**Which biaxial strain in the (0001) plane gives ZnSiN2 (R3m) the wanted mean nearest-neighbour distance**

Using PET-OMat-S+D3(BJ) in UPET 0.3.1, I searched for the biaxial strain in the (0001) plane at which ZnSiN2 (R3m) has a mean nearest-neighbour distance of 1.772 Å, to within 0.002 Å. The available runs cover -2.4, -1.2, 0, +1.2 and +2.4 % and nothing in between.

I start at 0 % and get 1.781 Å.

With the value too high, I used what is known from physics: stretching a crystal usually moves its atoms apart. That pointed me to -2.4 %, and the run gave 1.766 Å.

The linear estimate from the last two points is -1.4 %. I take -1.2 % as the nearest available setting. It gives 1.773 Å.

This lies close enough to the target of 1.772 Å, and I stopped after three runs.